The target is a minimum direct gap of 2.24 eV for BaO (NiAs type), with a tolerance of 0.01 eV. The setting varied is biaxial strain in the (10-10) plane, and each point is calculated with PBEsol in GPAW 26.7.0. Runs are restricted to -3, -2, -1 and 0 %, with no intermediate settings possible.

Starting from -1 % gives 2.34 eV.

The result is above the target. A run at 0 % shows which way to move, giving 2.38 eV.

A straight line through the last two results puts the target near -3.5 %. We run the nearest available setting, -3 %, and get 2.24 eV.

This meets the target within the tolerance, which ends the search.